Matching a target mean nearest-neighbour distance within crystals that contain magnesium

This search goes through 12 crystals that contain magnesium to find one with a mean nearest-neighbour distance of 2.84 Å, within 0.03 Å. The mean nearest-neighbour distance is calculated for one candidate at a time, using SevenNet-l3i5 in SevenNet 0.13.0.

The table below gives the mean atomic mass of each candidate, which is known beforehand.

```
candidate,structure,mean atomic mass (u)
MgGeAs2,R-3m,62
MgMn2O4,Cmcm,28
MgZn2CdTe4,P3m1,97
MgCo6Si6,P6/mmm,42
Mg3TeC,Pm-3m,43
Mg2SnPCl3,P4/mmm,44
Mg3ZnSeS3,Pm-3m,39
MgGa4CdO8,F-43m,39
MgCdTe2,P3m1,98
Li3Mg2In2Ni,P-4m2,45
Mg3ZnSe2S2,P4/mmm,45
Mg2TiSn3O10,Cm,38
```

In earlier results for crystals that contain magnesium, the crystals with a larger mean nearest-neighbour distance were mostly the ones with a higher mean atomic mass, so we use the mean atomic mass to guide the search. The first candidate is MgMn2O4, and its mean nearest-neighbour distance comes out as 1.98 Å. Too low, so the next candidate should have a higher mean atomic mass. We take MgZn2CdTe4 (97 u) and get 2.73 Å. That is too low, so we pick a crystal with a higher mean atomic mass next: MgCdTe2, whose mean atomic mass is 98 u. It gives 2.83 Å. This crystal meets the target of 2.84 Å within the tolerance, and the search ends.